The share of As replaced by P at which the lattice parameter a of GaAlAs2 (P-4m2) attains 4.039 Å, within 0.008 Å, was located by means of PW91 calculations in GPAW. Runs are available at 0, 25, 50, 75 and 100 % and at no other settings.

We began at 75 %, which yielded 3.945 Å. With the value too low and only one run available, the direction was uncertain, so a second calculation was carried out at 50 %. It gave 3.984 Å.

The last two results, joined by a straight line, point to about 15 %. A calculation at the nearest available setting, 25 %, gave 4.024 Å. The value moved towards the target without reaching it. A further calculation at 0 % returned 4.064 Å. Although the target of 4.039 Å is bracketed by the results for 0 % and 25 %, two neighbouring settings, neither lies within the tolerance, so the search stops without a match. The closest result is 4.024 Å, obtained with 25 %. Interpolating linearly, the target would be reached at roughly 16 %.